Suppose we want a crystal with a maximum atomic spin moment of 0.995 μB, give or take 0.100 μB, among 9 single layers. We calculate the maximum atomic spin moment of the candidates one by one with r2SCAN+D3(BJ), using the unnamed code. The following table gives, for each candidate, the mean nearest-neighbour distance found in earlier calculations.

| candidate | mean nearest-neighbour distance (Å) |
|---|---|
| NaTiWO4 | 2.060 |
| Nb3ReSe8 | 2.562 |
| VSnS4 | 2.434 |
| VBiTe3 | 2.874 |
| LaNdSe6 | 2.889 |
| ZrHfV2Se8 | 2.565 |
| VMoO5 | 1.706 |
| CuCl2 | 2.278 |
| LaNdTe6 | 3.168 |

To choose among the candidates, we relied on a trend seen in earlier results for single layers: a larger mean nearest-neighbour distance mostly goes with a larger maximum atomic spin moment. First we calculate NaTiWO4, which gives 0.372 μB. We need to bring the value up, so the next crystal should have a larger mean nearest-neighbour distance. We pick CuCl2 (2.278 Å) and get 0.579 μB. A linear estimate from the last two results points to a mean nearest-neighbour distance of roughly 2.716 Å. Among the crystals not yet calculated, ZrHfV2Se8 is nearest at 2.565 Å, and we obtain 1.439 μB. From a linear estimate based on the last two results, a mean nearest-neighbour distance of about 2.417 Å should reach the target. The best match left is VSnS4, at 2.434 Å, which gives 1.062 μB. This crystal fulfils the target of 0.995 μB. It is the one we were looking for, found after four runs.